## Workflow record: minimum direct gap of Zn3CdS4 (P3m1) controlled by biaxial strain in the (10-10) plane

At which biaxial strain in the (10-10) plane would the minimum direct gap of Zn3CdS4 (P3m1) come to 2.527 eV, within 0.005 eV? This was determined by HSE06@PBE calculations in GPAW 26.7.0. The geometries had been relaxed with a different method, PBE, prior to these calculations. Only the settings -0.75, 0, +0.75 and +1.5 % were available for the runs.

Starting at -0.75 %, the calculated value was 2.543 eV. A value that was too high came from the first run, which had used the setting at the end of the range. The search therefore continued with +0.75 % on the only side left, and this run gave 2.433 eV. The runs at -0.75 % and +0.75 % enclosed the target. A run at 0 %, between them, gave 2.518 eV. No setting satisfied the tolerance. The results for the neighbouring settings -0.75 % and 0 % enclosed the target of 2.527 eV, and the closer one was for 0 %, at 2.518 eV. A straight line through both results crossed the target at about -0.27 %.